This section finds the biaxial strain in the (010) plane that gives Mo2TeSe3 (Pmm2) a mean nearest-neighbour distance of 2.5621 Å. The tolerance is 0.0005 Å. MACE-MPA-0+D3(BJ) calculations in MACE are used. Calculations can be done at -2.25, -1.5, -0.75 and 0 % only.

We start at 0 %. The result is 2.5658 Å.

The last result is too high, and stretching a crystal usually moves its atoms apart. The next setting is -0.75 %. It yields 2.5621 Å.

That is close enough to 2.5621 Å. No further runs are needed.